### A target formation energy among crystals of four elements

The goal is to find, among 9 crystals of four elements, a crystal with a formation energy of -0.497 eV/atom. A deviation of 0.050 eV/atom is accepted. The formation energy of each candidate is computed separately with LDA in SIESTA 5.4.2. The table below gives the volume per atom of each candidate, taken from earlier calculations.

| candidate | structure | volume per atom (Å³) |
|---|---|---|
| YSc2InO6 | Cm | 12.649 |
| Zr2Si3Sn2C3 | R3m | 15.912 |
| HfTa2NbC4 | R3m | 11.046 |
| GePbSeC | P3m1 | 19.191 |
| Ge2BiSb3Se8 | C222 | 25.798 |
| VMoSn2Se8 | P2/m | 22.277 |
| Zn6Te3SeS2 | P31m | 23.790 |
| Ni3IrSi2Ge2 | Pm | 12.893 |
| Al3NiPtRh | P4mm | 12.817 |

Among crystals of four elements, a larger volume per atom mostly goes with a higher formation energy. The search uses this rule to choose the next candidate. Candidate one is Zr2Si3Sn2C3. Its calculated formation energy is 0.210 eV/atom. Too high, so we move to a smaller volume per atom. The candidate is YSc2InO6, at 12.649 Å³. The calculation yields -3.415 eV/atom. The target is higher than this result. A candidate with a larger volume per atom is therefore chosen. Ni3IrSi2Ge2, at 12.893 Å³, gives -0.470 eV/atom. This matches the target of -0.497 eV/atom within the tolerance. It is the crystal that was sought.